Which of 11 elemental crystals reaches a product of resistivity and mean free path of 8.247 ×10⁻¹⁶ Ω m², within 0.300 ×10⁻¹⁶ Ω m²? Each candidate is calculated in turn with r2SCAN in the unnamed plane-wave code.

The following table gives, for each candidate, the volume per atom obtained in earlier calculations.

| candidate | structure | volume per atom (Å³) |
|---|---|---|
| Sc | R-3m | 24.955 |
| V | bcc | 13.274 |
| Hf | P6/mmm | 22.053 |
| Tc | fcc | 14.286 |
| Li | bcc | 21.044 |
| Ir | fcc | 14.215 |
| Ag | bcc | 17.409 |
| Al | hcp | 16.027 |
| Sn | hcp | 27.026 |
| Pd | fcc | 14.913 |
| Pt | P6_3/mmc | 15.337 |

Among elemental crystals, a larger volume per atom has mostly come with a larger product of resistivity and mean free path in earlier results, which guides the selection.

1. For Tc, the first candidate, the product of resistivity and mean free path comes out as 3.547 ×10⁻¹⁶ Ω m².
2. The result is too low, which points to a larger volume per atom. The next candidate is therefore Ag, with a volume per atom of 17.409 Å³, and it gives 8.345 ×10⁻¹⁶ Ω m².

This is the crystal in question, and no further candidates need be examined.